Using SIESTA with optB88-vdW, we calculate the maximum zone-centre phonon frequency without LO shift of 11 crystals of space group P6_3/mmc one by one until one comes to 229.5 cm⁻¹, within 10.0 cm⁻¹. For each candidate, the mean nearest-neighbour distance is known from earlier calculations and is shown below.

```
candidate  mean nearest-neighbour distance (Å)
Na3Bi                                    3.178
Sn                                       2.889
WS2                                      2.435
GaS                                      2.381
WSe2                                     2.574
TaSi                                     2.508
HfSe2                                    2.715
Na3Sb                                    3.122
WTe2                                     2.769
LiScO2                                   1.867
Si                                       2.385
```

Candidates are chosen using a trend seen in earlier results for crystals of space group P6_3/mmc. Those with a larger mean nearest-neighbour distance mostly show a lower maximum zone-centre phonon frequency without LO shift.

1. The first candidate is LiScO2, and its maximum zone-centre phonon frequency without LO shift comes out as 936.2 cm⁻¹.
2. To bring the value down, the next candidate has a larger mean nearest-neighbour distance. This is Na3Sb at 3.122 Å, giving 199.6 cm⁻¹.
3. The result falls short of the target. We move to a smaller mean nearest-neighbour distance and take Sn (2.889 Å), which yields 184.1 cm⁻¹.
4. Against the rule of thumb, Sn took the value further from the target. The mean nearest-neighbour distance alone does not decide the outcome, and we go on. Since the value is below the target, we turn to WTe2, with a smaller mean nearest-neighbour distance of 2.769 Å. It returns 227.2 cm⁻¹.

This crystal falls within the tolerance and is therefore the match. The search took four runs.